## BaCl2 (fluorite): choosing the strain along [001] under uniaxial stress to obtain a given birefringence

We seek the strain along [001] under uniaxial stress at which BaCl2 (fluorite) attains a birefringence of -0.0041, within 0.0005, using PBE calculations in Quantum ESPRESSO. Calculations are, however, available only at -1.5, -0.75, 0, +0.75 and +1.5 %, so the answer must be drawn from these settings alone.

At 0 %, the calculation yields 0.0000. The result lies above the target, but one run cannot indicate the direction to move. A second run at −1.5 % gives -0.0053. With the target enclosed by the runs at −1.5 % and 0 %, the calculation is repeated at −0.75 %, which gives -0.0026. No setting meets the requirement. The target of -0.0041 lies between the results for −1.5 % and −0.75 %, which are neighbouring settings, but neither result is within the tolerance. The closer of the two is −1.5 %, with -0.0053. Linear interpolation between them reaches the target at about −1.17 %.